**The share of Se replaced by As at which FeSe (NiAs type) reaches a target distance to the site's neighbours**

The distance to the site's neighbours of FeSe (NiAs type) is to be brought to 2.505 Å, within 0.003 Å, by adjusting the share of Se replaced by As. Each setting is calculated with PBE using VASP 6.6.1. Calculations are available only at the following settings: 0, 6.25, 12.5 and 25 %.

The first run, at 6.25 %, gives 2.522 Å. Too high so far. To find out which way to move, a second run is made at 0 %, and it yields 2.541 Å. A linear estimate based on the last two runs gives about 11.8 %. Taking the nearest available setting, 12.5 %, the result is 2.511 Å. The last step went the right way but not far enough, so the next run is at 25 %. It gives 2.497 Å. No setting meets the tolerance. The neighbouring settings 12.5 % and 25 % give results on either side of the target of 2.505 Å, but neither is close enough. The nearer is 12.5 %, at 2.511 Å, and linear interpolation between the two places the target at about 17.9 %.

The following table gives each of these runs in turn, in the order in which they were carried out.

| share replaced (%) | mean distance to neighbours (Å) |
|---|---|
| 6.25 | 2.522 |
| 0 | 2.541 |
| 12.5 | 2.511 |
| 25 | 2.497 |